# Matching a target volume per atom of TiSiGe (C2/c) through adjustment of the strain along [100] under uniaxial stress

Calculations with PBE in VASP are used to find the strain along [100] under uniaxial stress at which the volume per atom of TiSiGe (C2/c) matches 15.20 Å³, with a tolerance of 0.01 Å³. Runs were possible at 0, +0.5, +1 and +1.5 % only, and the discussion below is confined to these settings.

At 0 %, the initial calculation yields a value of 15.15 Å³. At +1 %, the calculation gives 15.25 Å³. This setting was selected because the preceding value was too low and because stretching a crystal usually gives it more volume. Linear estimation from the two latest runs suggests a setting of about +0.50 %. The nearest available choice, +0.5 %, is calculated next and yields 15.20 Å³. With this result, the target of 15.20 Å³ is met within the tolerance, and the search concludes after three runs.